One candidate at a time, the Fermi velocity of 10 crystals of space group P3m1 that contain nitrogen is calculated with LAK in VASP until one comes to 3.30 ×10⁵ m/s within 0.20 ×10⁵ m/s. Before the calculations, the structures were relaxed using PBE.

Each candidate's mean atomic mass is known in advance:

| candidate | mean atomic mass (u) |
|---|---|
| TiMoN2 | 42.96 |
| TaVN2 | 64.98 |
| TiWN2 | 64.93 |
| ZrPbSbN | 108.55 |
| HfPbSbN | 130.36 |
| VPbSbN | 98.48 |
| SnPbSbN | 115.42 |
| HfNbN2 | 74.85 |
| NbVN2 | 42.97 |
| MnGeN2 | 38.90 |

Earlier results suggest that, within crystals of space group P3m1 that contain nitrogen, the Fermi velocity is mostly higher where the mean atomic mass is higher. This informs the next choice.

Starting with SnPbSbN, the calculated Fermi velocity is 11.16 ×10⁵ m/s. As the value is above the target, MnGeN2 is chosen next for its lower mean atomic mass of 38.90 u. It yields 2.81 ×10⁵ m/s. The straight line through the two latest results meets the target at a mean atomic mass near 43.39 u. The next candidate, NbVN2 (42.97 u), returns 2.92 ×10⁵ m/s. The result falls short, so a higher mean atomic mass is tried: TiWN2, at 64.93 u, gives 3.18 ×10⁵ m/s. Close enough to 3.30 ×10⁵ m/s, so this crystal is the one looked for.